Electronic permittivity of WN2 (P-6m2) as a function of strain along [1-100] under uniaxial stress

Which strain along [1-100] under uniaxial stress gives WN2 (P-6m2) an electronic permittivity of 13.846, within 0.006? Runs with PBE in VASP settle it. The search is limited to -1, 0, +1 and +2 %, as runs at other settings are not possible.

The first run, at 0 %, gives 13.870. That is too high, and one run does not show which way to go. A second run at -1 % gives 13.848. This meets the target of 13.846 within the tolerance, and the search ends after two runs.